A search was made for the pressure that brought the density of Y2GaInO6 (P-6m2) to 6.16 g/cm³, within 0.03 g/cm³, using calculations with PBEsol in Quantum ESPRESSO. No settings other than 0, 4, 8, 12 and 16 GPa could be used for the runs.

A first calculation was carried out at 4 GPa and gave 5.93 g/cm³. The current value was too low, and because pressure raises the density, the search turned to the side this implied. At 12 GPa the result was 6.17 g/cm³.

This value satisfied the tolerance set for the target, and the search finished after two runs in total. From interpolation between the results, the value of 6.16 g/cm³ itself would be obtained at roughly 11.67 GPa.